Task: among 12 crystals of four elements, find one whose minimum direct gap is 1.48 eV, within 0.10 eV. Candidates are computed one after another. We use HSE06 in VASP 6.6.1. The crystal structures were relaxed beforehand with r2SCAN. The table below lists the known mean atomic mass of each candidate.

| candidate | structure | mean atomic mass (u) |
|---|---|---|
| ZrSi3Ge2N8 | Cc | 30.91 |
| Zn2SiSnAs4 | I-4 | 72.16 |
| GaHgSbTe | R3m | 129.92 |
| MgZn2Se2S | Imm2 | 57.51 |
| Rb2NbBiO6 | Fm-3m | 56.88 |
| AlAu2BiO4 | P-3m1 | 86.74 |
| Zn2Hg2SeS3 | P3m1 | 88.39 |
| Cd4TeSe2S | P3m1 | 95.91 |
| CdHgSeS | P3m1 | 106.01 |
| ScTaSn2O6 | Fm-3m | 55.93 |
| KLiNb2O6 | R3m | 32.78 |
| YTi2CuO6 | Pmn2_1 | 34.42 |

Among crystals of four elements, a higher mean atomic mass mostly goes with a smaller minimum direct gap. Earlier results show this. We use it to pick the next candidate.

1. The first calculation is for YTi2CuO6. It yields 2.08 eV.
2. The value is too high. We choose Rb2NbBiO6, whose mean atomic mass is higher, at 56.88 u. It returns 1.47 eV.

That is the crystal we wanted. The search took two runs.